The task is to find, among 8 crystals of two elements, a crystal whose Fermi velocity is 3.585 ×10⁵ m/s, within 0.100 ×10⁵ m/s. Each candidate is calculated in turn with r2SCAN as implemented in VASP 6.6.1. Prior to these calculations, the structures were relaxed with PBE+D3(BJ).

For all candidates, the mean atomic mass is known in advance, as given in the following table.

| candidate | structure | mean atomic mass (u) |
|---|---|---|
| VS2 | CdI2 type | 38 |
| MnS | P4/nmm | 43 |
| ZrCl | R-3m | 63 |
| CuSe | zinc blende | 71 |
| InSe | rock salt | 97 |
| HfTe2 | CdI2 type | 145 |
| NiS | P4/nmm | 45 |
| WSe3 | ReO3 type | 105 |

The choice of the next candidate follows a tendency seen in earlier results for crystals of two elements, where a higher mean atomic mass mostly goes with a higher Fermi velocity. A first calculation for InSe yields 8.558 ×10⁵ m/s. Because this is too high, the search moves to VS2, a crystal with a lower mean atomic mass of 38 u. Its result is 3.441 ×10⁵ m/s. The last two results define a straight line that reaches the target at a mean atomic mass of about 40 u. The nearest candidate still available is MnS, with 43 u, and its result is 3.232 ×10⁵ m/s. The calculation for MnS does not follow the rule of thumb, since the result moves away from the target. Other factors besides the mean atomic mass matter, so we continue. With the result below the target, we continue with NiS, whose mean atomic mass is higher at 45 u. It gives 3.568 ×10⁵ m/s. The search thus ends with this crystal, which meets the target within the tolerance.